## Finding the strain along [1-100] under uniaxial stress that gives MgHgTeSe (R3m) a chosen band gap

The aim is to find the strain along [1-100] under uniaxial stress at which MgHgTeSe (R3m) has a band gap of 0.89 eV, within 0.01 eV. Each run is an HSE06@PBE calculation in GPAW. The structures come from an earlier relaxation with PBEsol. A run can be set up at -4.5, -3, -1.5 and 0 %, but not at any other setting.

Starting at −4.5 %, the calculation gives 0.82 eV.

The first run used a setting at one end of the range, and its result was too low. Only settings on one side of it remain. The next run uses −3 % and gives 0.89 eV.

That meets the target within the tolerance, so the search finishes with two runs.